## Tuning the strain normal to the plane of SiC (P3m1) by biaxial strain in the (0001) plane

Exercise: at which biaxial strain in the (0001) plane does the strain normal to the plane of SiC (P3m1) reach 0.32 %, within 0.03 %? Calculations with PBE in VASP 6.6.1 answer this. Runs are possible only at -1.5, -0.75, +0.75 and +1.5 %.

Run 1, at +1.5 %, gives -0.29 %. The value is too low. We know that a crystal that is stretched in a plane usually gets thinner across it, so +0.75 % is the setting to try, and it yields -0.15 %. By a straight line through the last two runs, the target lies at about -1.77 %. Running -1.5 %, the closest available, yields 0.30 %. The result meets the target 0.32 % within the tolerance, so no further run is needed.

For reference, all runs of this exercise are tabulated below in the order performed.

| strain (%) | normal strain (%) |
|---|---|
| 1.5 | -0.29 |
| 0.75 | -0.15 |
| -1.5 | 0.30 |